Data for crystals that contain cobalt: locating a given Debye temperature

This section records a search among 12 crystals that contain cobalt for one with a Debye temperature of 456.7 K, with a tolerance of 10.0 K. Candidates are calculated one after another with PET-OMat-S using UPET. Each candidate is listed below together with its mean atomic mass, which is already known.

```
candidate              mean atomic mass (u)
Al3CoCu (P3m1)                         40.7
Co2Ni2PdPt3 (Amm2)                    115.9
CoPdPt (Imm2)                         120.1
Co6AgIr (P-6m2)                        81.7
Co3PtGe4 (Pm)                          82.8
CoAuTe4 (P2_1/c)                      127.7
MnCo3 (C2/m)                           57.9
AlCoPt2 (R3m)                         119.0
Fe6CoPt (P4/mmm)                       73.6
TaCo3Cu2 (Cm)                          80.8
CoPdSe2 (R-3m)                         80.8
ZrCoAs (half-Heusler)                  75.0
```

Previous work on crystals that contain cobalt shows that a higher mean atomic mass usually goes with a lower Debye temperature. Within crystals that contain cobalt, this serves as a guide when choosing which candidate to calculate. First, AlCoPt2 is calculated, giving a Debye temperature of 317.2 K. Since the result falls short of the target, Co3PtGe4 is chosen next for its lower mean atomic mass of 82.8 u. Its value is 353.9 K. The value is too low. A crystal with a lower mean atomic mass is taken next, Al3CoCu (40.7 u), and gives 546.7 K. The last two results, taken on a straight line, point to a mean atomic mass of about 60.4 u. Of those still untried, MnCo3 (57.9 u) lies closest, and it gives 511.8 K. Joining the last two results by a straight line gives a mean atomic mass of about 85.1 u for the target. Co6AgIr, with 81.7 u, is the closest of those remaining and gives 363.3 K. On a straight line through the two latest results, the target corresponds to a mean atomic mass of about 66.7 u. Among the remaining candidates Fe6CoPt is nearest, with 73.6 u. Its value is 387.1 K. The search was closed after six runs without a match. On the results so far and the rule guiding the search, the crystal sought should have a mean atomic mass between 57.9 u and 73.6 u, yet none of the untried candidates falls within that interval. The closest value found was that of MnCo3, at 511.8 K.